The question is at which pressure the volume per atom of TaS2 (CdI2 type) reaches 17.01 Å³, within 0.09 Å³. Calculations with LDA in Quantum ESPRESSO answer it. Calculations are available only at 0, 2, 4 and 8 GPa, so the answer must be chosen from these settings.

At 0 GPa, the starting point, the result is 17.85 Å³. The value so far is too high. Since pressure lowers the volume per atom, the next run uses 2 GPa, which gives 17.23 Å³. The last step went the right way but not far enough, so the next run goes further, to 8 GPa. It gives 16.09 Å³. A linear estimate places the target at about 3.2 GPa. At 4 GPa, the nearest available setting, the result is 16.78 Å³. Between the neighbouring settings 2 GPa and 4 GPa the result crosses 17.01 Å³, but no available setting lands within the tolerance. The closest is 2 GPa, at 17.23 Å³. A linear estimate puts the crossing at about 3.0 GPa.

The following table summarizes every run in the sequence in which it was carried out.

```
pressure (GPa)  volume per atom (Å³)
0                              17.85
2                              17.23
8                              16.09
4                              16.78
```